Here the target is a minimum direct gap of 1.0 eV, within 0.2 eV. There are 11 crystals that contain hafnium to choose from. We work through them one at a time with r2SCAN in GPAW.

Earlier calculations give the formation energy of each candidate. They are listed below.

\begin{tabular}{lrr}
\hline
candidate & structure & formation energy (eV/atom) \\
\hline
Zr3HfSe8 & P1 & -1.462 \\
ZrHfSi2O8 & Imm2 & -3.088 \\
LuHfNO2 & Pmma & -2.637 \\
SrCaZrHfO6 & F-43m & -3.513 \\
Zr2HfSiO8 & Pmmm & -3.303 \\
HfPbO3 & cubic perovskite & -2.714 \\
CsKHfH6O6 & R3 & -1.774 \\
Hf2Pt2SeS7 & Cm & -1.034 \\
HfSiS4 & I4\_1/amd & -1.177 \\
HfO2 & Pca2\_1 & -3.779 \\
HfSnO3 & cubic perovskite & -2.526 \\
\hline
\end{tabular}

For crystals that contain hafnium, earlier results link formation energy and minimum direct gap. Where the formation energy is higher, the minimum direct gap is mostly smaller. That steers the search.

HfPbO3 comes first. Its minimum direct gap is 2.9 eV.

This is above the target. Next comes Zr3HfSe8, whose formation energy is higher: −1.462 eV/atom. It gives 1.1 eV.

So this crystal is the one sought. We stop here.